The task is to find the strain along [110] under uniaxial stress that brings the static permittivity of Ca2SiO4 (I4/mmm) to 14.52, within 0.08, using r2SCAN+D4 in the unnamed plane-wave code. Our options for the calculation are 0, +0.8, +1.6 and +2.4 %. Any answer has to be one of these.

We start at +2.4 % and get 16.06. Look at where we started: an end of the range, and the value was already too high. Only one direction is left, so we go to +1.6 %, which gives 15.43. If the change were linear, the target would be at about +0.44 %. Nearest to that is +0.8 %, and the run there gives 14.91. Put a straight line through the last two results and it crosses the target around +0.20 %. The closest setting on offer is 0 %, which gives 14.49. Here the result is inside the tolerance, and the search is done after four runs.